We seek the share of Ge replaced by C at which SiGe2Pb (P-4m2) has a mean nearest-neighbour distance of 2.185 Å, within 0.020 Å. The answer comes from PET-OMat-S calculations in UPET 0.3.1. The available settings are 0, 25, 50 and 100 %. No others can be used.

We start at 0 %. The result is 2.545 Å. The search started from an extreme setting. That run gave a value that was too high. All remaining settings therefore lie on one side. The next choice was 50 %, which gave 2.181 Å. This is within the tolerance, and the search ends.